We look for the pressure at which BeTe (zinc blende) has a heat capacity at 300 K of 20.0 J/(K·mol of atoms), within 0.1 J/(K·mol of atoms). The runs use PET-OMAD-S in UPET. Only the following settings are available for calculation: 0, 2, 4 and 6 GPa.

The search begins at 0 GPa, where the value is 20.6 J/(K·mol of atoms). The first run lies at a limit of the range, and its result is too high. Only one direction is left. The run at 4 GPa gives 20.0 J/(K·mol of atoms). The tolerance is met, so no further run is needed.